Selecting a crystal from crystals of space group Pmmm by its density

Which of 16 crystals of space group Pmmm has a density of 11.9 g/cm³, within 0.3 g/cm³? To answer this, the density was calculated one candidate at a time using PBE in SIESTA 5.4.2. For each candidate, the mean atomic mass is already known, as shown in the table below.

```
candidate	mean atomic mass (u)
CaFeSO	36.00
Ta2AlAg	124.19
Al6Cu5Ir	55.99
Sr2Tl2PN	104.83
ZrHf2RuN4	75.66
CsNaCd8As6	94.04
Zn4AuPd2Pt	108.30
Ti2TaPtSi4	73.01
Hf2VWSi4	88.01
TiIrO4	50.68
Al4NiCu2Pt	61.10
Mg3SnTe2Se2	75.60
TaNbO4F2	46.98
HfTiW2O8	60.17
CoNiIrW	123.42
TiAlCoIr	81.50
```

Previous results for crystals of space group Pmmm reveal a tendency for a higher mean atomic mass to accompany a higher density, and the candidates were chosen with this in mind.

The first candidate is Ti2TaPtSi4, whose density comes out as 8.0 g/cm³. The value is below the target, so the search moves to a candidate with a higher mean atomic mass. This is Sr2Tl2PN, whose mean atomic mass is 104.83 u, and it gives 5.9 g/cm³. This does not fit the rule of thumb, since the result for Sr2Tl2PN is further from the target, which means that more than the mean atomic mass is involved, and the search continues. Because the last result is too low, Ta2AlAg was taken next, as its mean atomic mass of 124.19 u is higher, and the calculation gives 11.9 g/cm³. This meets the target of 11.9 g/cm³ within the tolerance, so the search ends with this crystal after three runs.